Finding the biaxial strain in the (001) plane at which W3MoO12 (P4mm) reaches a target volume per atom

Which biaxial strain in the (001) plane gives W3MoO12 (P4mm) a volume per atom of 14.08 Å³? We accept results within 0.02 Å³. The calculations use UPET with PET-MAD-S 1.6. The choice is limited to -1.5, -0.75, 0, +0.75 and +1.5 %. A run at a setting in between is not possible.

We begin with −1.5 % and obtain 13.83 Å³.

So far the result is too low. Because stretching a crystal usually gives it more volume, the next setting is −0.75 %. It gives 13.90 Å³.

By a straight line through the last two runs, the target lies near +1.18 %. The nearest setting is +1.5 %. It yields 14.18 Å³.

The linear estimate from the last two runs is about +0.70 %. The closest setting we can use is +0.75 %. There the result is 14.08 Å³.

This meets the target. The search is over after four runs.